Which of 13 crystals of space group P3m1 has a volume per atom of 18.84 Å³, within 0.70 Å³? Candidates are calculated one by one, using SevenNet-0 in SevenNet 0.13.0.

For guidance, the mean atomic mass of each candidate, already known, is tabulated below.

```
candidate,mean atomic mass (u)
LuBiO3,86.39
NiAg2Pt,117.38
Hg2AsBr,139.00
BaSrPbF6,60.68
CoNiCu,60.39
Co3Pt4Sn4,130.18
Sc2AlGaN4,30.33
Ge11C,67.58
CdSiSbN,69.07
Cd8Te4SeS3,99.05
Ni3PtTe3Se,104.12
TaNbN,95.95
TiSi5C6,21.70
```

For crystals of space group P3m1, previous results indicate that the volume per atom is mostly larger where the mean atomic mass is higher. The choice of the next candidate follows this trend. First candidate: Hg2AsBr, giving a volume per atom of 28.69 Å³. Being too high, this points towards a lower mean atomic mass. The candidate LuBiO3, with a mean atomic mass of 86.39 u, gives 14.22 Å³. The last two results, joined by a straight line, point to a mean atomic mass of about 103.19 u. Ni3PtTe3Se, with 104.12 u, is the closest remaining candidate and gives 18.71 Å³. That identifies the crystal sought. The search is complete after three runs.